Target bulk modulus in crystals of four elements

The question is which of 11 crystals of four elements has a bulk modulus of 264.07 GPa, within 9.00 GPa. The bulk modulus is calculated with PET-MAD-S 1.6 in UPET 0.3.1, one candidate after the other.

Below is the mean nearest-neighbour distance for each candidate. These values come from earlier calculations.

```
candidate    structure  mean nearest-neighbour distance (Å)
BaAlS2F         P4/mmm                                2.406
AlCuAgPd         F-43m                                2.646
HfNb4C2N3         R-3m                                2.207
Hf3Nb5C7N         Amm2                                2.238
CsRbPdCl6        F-43m                                2.615
Al6Sb3As2P        P31m                                2.490
CaScSiH          P-6m2                                2.395
NbVBC             P3m1                                1.968
VMoSi3Ge          Amm2                                2.576
Mg3Zn3Te5Se       P3m1                                2.658
YV2InO8            I-4                                1.818
```

For crystals of four elements, earlier results link the two properties. Those with a larger mean nearest-neighbour distance mostly have a lower bulk modulus. The next candidate is chosen on this basis. The first candidate is Mg3Zn3Te5Se. Its bulk modulus comes out as 40.67 GPa. This falls short. The next candidate, NbVBC, has a smaller mean nearest-neighbour distance of 1.968 Å. Its result is 255.34 GPa. The search is complete. This is the crystal it was looking for.